# Which of the crystals of three elements has the wanted band gap

Goal: among 13 crystals of three elements, find one whose band gap is 0.862 eV within 0.200 eV. Calculations use AK13 in VASP, one crystal at a time. Geometries were taken from an earlier relaxation with PBEsol. We already have the mean atomic mass for each crystal, listed below.

| candidate | mean atomic mass (u) |
|---|---|
| KInTe2 (I4/mcm) | 102.3 |
| CrBiO3 (R3c) | 61.8 |
| InTlTe2 (I4/mcm) | 143.6 |
| NaInTe2 (I4/mcm) | 98.3 |
| ZnWSe4 (P2/c) | 94.2 |
| RbInTe2 (I4/mcm) | 113.9 |
| ZnWSe4 (Cc) | 94.2 |
| AlInSe2 (C2/c) | 74.9 |
| AlInS2 (C2/c) | 51.5 |
| AlInTe2 (I4/mcm) | 99.3 |
| LiAlO2 (R-3m) | 16.5 |
| CrSbO3 (R3c) | 44.4 |
| LiGaO2 (R-3m) | 27.2 |

Among crystals of three elements, mean atomic mass and band gap mostly move in opposite directions: a higher mean atomic mass tends to mean a smaller band gap. This guides our choice.

We start with LiAlO2, which gives 8.213 eV.

Above target. InTlTe2 has a higher mean atomic mass, 143.6 u, and gives 0.855 eV.

This crystal fits, and the search is done after two runs.